Target: a band gap of 1.189 eV ± 0.006 eV for HfS2 (CdI2 type). Parameter varied: number of layers. Method: PBE+rVV10L, VASP. Before these calculations, all structures were relaxed with r2SCAN+D3(BJ). Only the settings 1, 2, 3 and 4 layers are available for the calculations.

Starting at 2 layers, the calculation yields 1.224 eV.

Too high. To learn which direction lowers it, the next run is at 1 layer, which gives 1.294 eV.

Since the last step increased the distance to the target, the search turns to the other side, at 3 layers, where the result is 1.192 eV.

With this result inside the tolerance, the search is concluded.